The question is at which biaxial strain in the (001) plane the maximum atomic spin moment of Al6CoNi5 (P2/m) comes to 0.28 μB, within 0.01 μB. It is settled by PBE calculations run in VASP 6.6.1. Possible settings: -2.4, -1.6, -0.8 and 0 % only.

First run at 0 % gives 0.34 μB. Result too high at the extreme setting used first. Only one side is left to try, starting with −0.8 %: 0.28 μB. This is within the tolerance, so the search ends.